For SrH2 (fluorite), we looked for the biaxial strain in the (111) plane at which the minimum optical phonon frequency was 688.4 cm⁻¹, give or take 3.0 cm⁻¹. We ran SevenNet-0+D3(BJ) in SevenNet at one setting after another. We restricted ourselves to -2.4, -1.2, 0, +1.2 and +2.4 %, because no calculations could be carried out at any other setting.

We began with a run at 0 %, which gave 681.4 cm⁻¹. Too low. One run did not tell us the direction, so we made a second one at +1.2 % and got 665.3 cm⁻¹.

We had stepped the wrong way. A run on the other side, at -1.2 %, gave 690.3 cm⁻¹. The value lay within the tolerance, and the search was complete after three runs. Between the runs, an interpolation gave about -0.94 % as the setting for exactly 688.4 cm⁻¹.